Of 12 crystals that contain lanthanum, one is sought whose mean nearest-neighbour distance is 2.662 Å, within 0.050 Å. Runs use SevenNet-l3i5 in SevenNet, one candidate after another.

The table lists the mean atomic mass of each candidate, which is already known.

```
candidate           mean atomic mass (u)
La4B2NO4 (Cm)                      59.57
La2TiFeO6 (P4/mmm)                 47.75
La2HC (R-3m)                       72.71
LaSe (rock salt)                  108.94
La4Te3N2 (Pnnm)                   107.38
La2ScInO6 (Fm-3m)                  53.36
LaDyNi2C4 (Amm2)                   58.35
LaYSc2O6 (I-42m)                   41.37
La3Mg (Cu3Au type)                110.26
LaTiO3 (R-3c)                      46.95
SrLaCuBO5 (P4bm)                   42.32
La2AuO4 (I4/mmm)                   76.97
```

Earlier results suggest a rule for crystals that contain lanthanum. Those with a higher mean atomic mass mostly show a larger mean nearest-neighbour distance, and the next candidate is picked accordingly. La2TiFeO6 is calculated first and gives 2.111 Å. The result falls short. Choosing a higher mean atomic mass leads to La2AuO4 (76.97 u), which gives 2.285 Å. Below the target, so the search moves to a higher mean atomic mass. La4Te3N2, with 107.38 u, gives 2.688 Å. This crystal is the one sought. The search is complete after three runs.